**Tuning the formation energy of BaSnO2 (P2_1/c) by changing the share of Ba replaced by Sr**

Suppose we need the formation energy of BaSnO2 (P2_1/c) to be -2.0756 eV/atom, to within 0.0020 eV/atom. At which share of Ba replaced by Sr does that happen? Calculations with PBEsol in VASP can tell us. In this tutorial, the only settings we can run are 0, 25, 50, 75 and 100 %.

Starting at 75 %, the result is -2.1035 eV/atom. Too low so far. One run is not enough to tell the direction, so the next calculation is at 100 %, giving -2.1224 eV/atom. That moved away from the target. We therefore switch to the other side and try 25 %, which gives -2.0825 eV/atom. That moved toward the target but fell short. The next run is at 0 %, further along, and gives -2.0764 eV/atom. Here the result matches the target of -2.0756 eV/atom within the tolerance, and the search ends.

For reference, here are all the runs from this walkthrough, listed in the order they were carried out.

```
share replaced (%)  formation energy (eV/atom)
75                                     -2.1035
100                                    -2.1224
25                                     -2.0825
0                                      -2.0764
```